Using GFN1-xTB in tblite 0.8.0, the shear modulus was calculated for one candidate at a time, to find which of 9 crystals of space group R3m reaches 17.2 GPa, within 0.3 GPa. Earlier calculations give the following values of mean nearest-neighbour distance for the candidates.

| candidate | mean nearest-neighbour distance (Å) |
|---|---|
| GaB4N5 | 1.5844 |
| Al5As3P2 | 2.3907 |
| Ge4Sn5Pb | 2.6237 |
| AlIn4P5 | 2.5232 |
| Al3In2P5 | 2.4270 |
| Al4InP5 | 2.4141 |
| Al8As4P3N | 2.2747 |
| Ga6BiPO14 | 1.8117 |
| Si5Ge3Sn2 | 2.4745 |

Within crystals of space group R3m, the mean nearest-neighbour distance and the shear modulus have mostly moved in opposite directions in earlier results: a larger mean nearest-neighbour distance, a lower shear modulus. That helps decide where to look. The search begins with Si5Ge3Sn2, which gives 31.1 GPa. Above the target, so the search turns to a larger mean nearest-neighbour distance. For AlIn4P5, with a mean nearest-neighbour distance of 2.5232 Å, the result is 26.4 GPa. Too high, so we looked for a larger mean nearest-neighbour distance. The choice is Ge4Sn5Pb, whose mean nearest-neighbour distance is 2.6237 Å, and the result is 17.3 GPa. The search is finished: this is the crystal that was sought, found after three runs.